The question is at which biaxial strain in the (0001) plane the volume per atom of LuY3O6 (R3) comes to 15.135 Å³, within 0.030 Å³. The runs use SevenNet-0 in SevenNet 0.13.0. Runs are possible only at 0, +1.2, +2.4 and +3.6 %.

The search starts at 0 %. The result is 14.614 Å³. The value so far is too low. Since stretching a crystal usually gives it more volume, the next setting is +1.2 %. It gives 14.776 Å³. A linear estimate from the last two runs gives about +3.9 %. The run is made at +3.6 %, the nearest setting. Result: 15.125 Å³. This is within the tolerance. The search ends.